The aim is to find the biaxial strain in the (001) plane at which the density of Ta3VO10 (Pm) comes to 6.47 g/cm³, within 0.01 g/cm³. Calculations with PBE in SIESTA 5.4.2 are used for this. Runs may be made at -1, 0, +1 and +2 %. No other settings are possible.

At 0 %, the first calculation yields 6.51 g/cm³.
The value obtained is too high. Physically, stretching a crystal usually lowers its density. The search accordingly proceeds to +2 %, with a result of 6.36 g/cm³.
The last two runs, joined by a straight line, point to about +0.5 %. At +1 %, the nearest setting available, the result is 6.44 g/cm³.
Since 0 % and +1 % are neighbours among the available settings and bracket the target of 6.47 g/cm³ without either meeting the tolerance, no suitable setting exists. The better of the pair is +1 %, which gives 6.44 g/cm³. A linear fit between the two results puts the crossing at about +0.6 %.